Using MACE-MPA-0 in MACE, we look for the pressure that brings the mean nearest-neighbour distance of Al6C3N2 (R-3m) to 1.88 Å, with a tolerance of 0.01 Å. The available settings are limited to 0, 3, 6 and 12 GPa.

At 6 GPa, the first calculation yields 1.90 Å. Our current value is too high, and pressure usually brings the atoms closer together. The search therefore moves to 12 GPa, which gives 1.88 Å. The result is close enough to the target, so we are done after two runs.